### Finding the biaxial strain in the (111) plane that gives BaS (rock salt) the wanted lattice thermal conductivity at 300 K

For BaS (rock salt), which biaxial strain in the (111) plane gives a lattice thermal conductivity at 300 K of 7.95 W/(m K) within 0.07 W/(m K)? Calculations with PBEsol in Quantum ESPRESSO 7.5 answer this. We can run at -1.5, -0.75, 0, +0.75 and +1.5 % and at no other setting.

The first run is at 0 %. It gives 7.39 W/(m K).

Too low. The direction is not yet known. A probe at -1.5 % gives 7.98 W/(m K).

This is within the tolerance. The search ends after two runs.

Between the runs, the interpolated setting for 7.95 W/(m K) is about -1.424 %.